A screen of crystals with the half-Heusler structure by volume per atom

Which of 10 crystals with the half-Heusler structure has a volume per atom of 21.62 Å³, within 0.50 Å³? This is answered by calculating the volume per atom of one candidate at a time, with SevenNet-l3i5 in SevenNet 0.13.0.

For every candidate, the mean atomic mass is already known. It is given in the following table.

```
candidate  mean atomic mass (u)
AlGaCo                     51.9
TiCoSi                     45.0
VCoSi                      46.0
MnNiSb                     78.5
YbPdBi                    162.8
TaCoSi                     89.3
NbCoSi                     60.0
MnHgSi                     94.5
SrMgGe                     61.5
ScPtSb                    120.6
```

Earlier results for crystals with the half-Heusler structure show that those with a higher mean atomic mass mostly have a larger volume per atom. This guides the choice of candidates.

The search begins with TiCoSi, which gives 14.20 Å³. Too low, so the next choice is MnHgSi, whose mean atomic mass is higher (94.5 u). The result is 20.47 Å³. The last result is too low, so a crystal with a higher mean atomic mass is next: ScPtSb, whose mean atomic mass is 120.6 u. It gives 21.78 Å³. This is the crystal that was looked for, found after three runs.